Screening crystals of two elements for a target Debye temperature

To find which of 10 crystals of two elements had a Debye temperature of 192.4 K (tolerance 10.0 K), I calculated the Debye temperature candidate by candidate using SIESTA 5.4.2 with optB88-vdW. For every candidate the mean atomic mass was already available, as listed below.

| candidate | mean atomic mass (u) |
|---|---|
| IrPb (P6/mmm) | 200 |
| CdS (rock salt) | 72 |
| NiSn (CsCl type) | 89 |
| MgAg (CsCl type) | 66 |
| Na2Zn (I4/mcm) | 37 |
| ZrO2 (P4_2/nmc) | 41 |
| FeCo (CsCl type) | 57 |
| Mg2Ge (antifluorite) | 40 |
| HgTe (zinc blende) | 164 |
| HfTe2 (Pa-3) | 145 |

In earlier results for crystals of two elements, the Debye temperature was mostly lower when the mean atomic mass was higher, which I used to pick the next candidate.

My first pick was FeCo, with a result of 458.5 K. That was too high, so I took a crystal with a higher mean atomic mass next: HgTe, with a mean atomic mass of 164 u. It gave 126.3 K. The last two points, on a straight line, pointed to a mean atomic mass of about 143 u. Among the remaining crystals, HfTe2 with 145 u was closest. It gave 195.5 K. Since that was close enough to 192.4 K, this crystal was the one sought.